At which pressure does the lattice parameter c of Si3C (R3m) come to 17.851 Å, within 0.002 Å? Calculations with Tersoff, performed in LAMMPS 22 Jul 2025, are used to answer this. Only the following settings can be evaluated: 0, 5, 10 and 15 GPa.

A first calculation at 10 GPa yields 17.845 Å.

With the result too low, the next setting is chosen on the side indicated by physics: pressure usually shortens the lattice parameters. The run at 0 GPa returns 17.885 Å.

The target lies between the results at 0 GPa and 10 GPa, so the next run is made at 5 GPa, between the two. It gives 17.850 Å.

This satisfies the tolerance, and the search is concluded.

For reference, interpolation between the runs gives about 4.86 GPa as the setting for exactly 17.851 Å.